Screening crystals with the Heusler structure by formation energy

We have 10 crystals with the Heusler structure. We want one with a formation energy of −0.31 eV/atom, give or take 0.03 eV/atom. Each candidate is calculated in turn with HSE06 in VASP. The table gives the known mean atomic mass of each candidate:

| candidate | mean atomic mass (u) |
|---|---|
| Ru2SiGe | 75.7 |
| CsNa2Sb | 75.2 |
| Mg2AuAs | 80.1 |
| Ca2AuAs | 88.0 |
| CsNa2As | 63.5 |
| Al2PtIr | 110.3 |
| CsNa2P | 52.5 |
| Ba2AuAs | 136.6 |
| CsNa2Bi | 97.0 |
| Sr2AuAs | 111.8 |

Earlier results on crystals with the Heusler structure help here. Where the mean atomic mass is higher, the formation energy is mostly lower. The next candidate is chosen on this basis.

The search begins with Ru2SiGe, which gives −0.61 eV/atom.

Too low. The next choice is CsNa2P, whose mean atomic mass is lower, at 52.5 u. Its result is −0.19 eV/atom.

Drawing a straight line through the last two results gives about 59.1 u for the mean atomic mass. Of those left, CsNa2As (63.5 u) is nearest: −0.32 eV/atom.

This is the crystal we wanted. No further candidates are needed.